The task in this exercise is to find the biaxial strain in the (110) plane that brings the strain normal to the plane of ZnAl6Hg (P4/mmm) to 1.00 %, to within 0.30 %, using r2SCAN as implemented in VASP. Calculations are available only at the following settings: -2.4, -1.2, +1.2 and +2.4 %.

Starting at +2.4 %, the calculation yields -2.68 %. The value so far is too low. Because a crystal that is stretched in a plane usually gets thinner across it, the next setting should lie on the side this indicates, so we try +1.2 %. It gives -1.02 %. From a linear estimate based on the last two results, the target lies near -0.3 %. At -1.2 %, the closest setting, the result is 0.90 %. Since this result is within the tolerance of the target, no further run is needed.